For MnFeNi6 (P4/mmm), the biaxial strain in the (110) plane is varied until the volume per atom reaches 11.44 Å³ within 0.04 Å³. Each run is a PBE calculation in Quantum ESPRESSO. No values are stored for settings other than -2.4, -1.2, 0, +1.2 and +2.4 %.

Starting at 0 % gives a value of 11.25 Å³.

It is known that stretching a crystal usually gives it more volume. With the current value too low, the next setting is +1.2 %, and it gives 11.44 Å³.

With the target of 11.44 Å³ met within the tolerance, the search ends.